Finding the thickness of a film with (10-10) faces that gives ZnSe (wurtzite) a chosen band gap

The task was to set the thickness of a film with (10-10) faces so that ZnSe (wurtzite) had a band gap of 1.504 eV, within 0.030 eV. Calculations with LDA in VASP 6.6.1 answered it. Before these calculations, the structures were relaxed with PBEsol. The available settings were 3.5, 6.9, 10.4 and 13.8 Å. No others could be used.

The search began at 10.4 Å, which gave 1.607 eV. This was too high. With one run only, the direction was unknown. A run at 6.9 Å gave 1.764 eV. We had gone the wrong way. We turned back and ran at 13.8 Å. It gave 1.508 eV. That fell within the tolerance. No further run was needed.